Tuning the lattice parameter a of GeBiSbTe4 (R-3m) through the pressure

The aim of this part of the work was to locate the pressure for which the lattice parameter a of GeBiSbTe4 (R-3m) equals 4.24 Å within a tolerance of 0.01 Å. The calculations were carried out with r2SCAN+rVV10 in the unnamed plane-wave code. Since runs are possible only at 0, 2, 4 and 8 GPa, the answer is restricted to these values.

At 0 GPa, the initial run gives 4.29 Å. It is known that pressure usually shortens the lattice parameters. As the current result was too high, this pointed to 2 GPa as the next setting, and the run there gave 4.24 Å. This is close enough to the target of 4.24 Å to fall within the tolerance, which ended the search.